**Finding the pressure at which Sn3Te2Se (P-3m1) reaches a target lattice parameter a**

We wanted to find the pressure at which the lattice parameter a of Sn3Te2Se (P-3m1) came to 4.20 Å, within 0.01 Å, and answered this with PET-OMAD-S calculations in UPET 0.3.1. Calculations were limited to the settings 0, 2, 4 and 8 GPa.

We began at 2 GPa and obtained 4.31 Å.

Given a value that was too high, and given that pressure usually shortens the lattice parameters, the search moved to 8 GPa. The calculation returned 4.20 Å.

The value was within the tolerance of the target, which ended the search.